Finding the thickness of a film with (10-10) faces that gives AlN (wurtzite) a prescribed electron affinity

For AlN (wurtzite), the electron affinity depends on the thickness of a film with (10-10) faces. The aim is to find the setting that gives 3.031 eV within a tolerance of 0.009 eV, and PBEsol calculations in the unnamed plane-wave code are used for this. It is assumed that runs are possible at 8.1, 10.8, 13.5 and 16.2 Å and at no other settings.

A first run is made at 8.1 Å, and a value of 3.121 eV is obtained. The first run was made at the extreme setting, and the value obtained is too high. Only settings on one side remain, so 13.5 Å is taken next. It gives 2.970 eV. The results at 8.1 Å and 13.5 Å bracket the target. A run is therefore made at 10.8 Å, between the two, and 3.031 eV is found. The result agrees with the target within the tolerance, so the search is stopped after three runs.

All runs described above are listed below in the order in which they were carried out.

<table>
<tr><th>thickness (Å)</th><th>electron affinity (eV)</th></tr>
<tr><td>8.1</td><td>3.121</td></tr>
<tr><td>13.5</td><td>2.970</td></tr>
<tr><td>10.8</td><td>3.031</td></tr>
</table>